Calculations with vdW-DF-C09 in SIESTA are made one candidate at a time to find which of 9 crystals that contain nitrogen has an elastic constant C11 of 404.4 GPa, within 20.0 GPa. The table lists the formation energy of the candidates, as obtained in earlier calculations.

```
candidate            formation energy (eV/atom)
MgGeN2 (R-3m)                           −0.7389
BN (P-6m2)                              −1.5526
MgSnN2 (P3m1)                           −0.5219
Al2PN (R3m)                             −0.7992
Ti3NbN4 (Pm-3m)                         −2.0983
NaN3 (R-3m)                             −0.4032
ZnSiN2 (R3m)                            −0.8079
ZrNF (half-Heusler)                     −2.7049
HfNF (half-Heusler)                     −2.7157
```

As a guide, earlier data on crystals that contain nitrogen show that the elastic constant C11 is mostly lower for those whose formation energy is higher.

The first candidate is Al2PN, with a calculated elastic constant C11 of 181.0 GPa. The result is too low. The next candidate, BN, has a lower formation energy (−1.5526 eV/atom) and gives 947.1 GPa. A straight line through the last two results puts the target at a formation energy of about −1.0189 eV/atom. Of the remaining candidates, ZnSiN2 comes nearest (−0.8079 eV/atom) and gives 316.7 GPa. The search ends without a match. From the results so far and the rule that guided the search, the wanted crystal should have a formation energy between −1.5526 eV/atom and −0.8079 eV/atom, but none of the untried candidates lies in that interval. The closest result was that of ZnSiN2, at 316.7 GPa.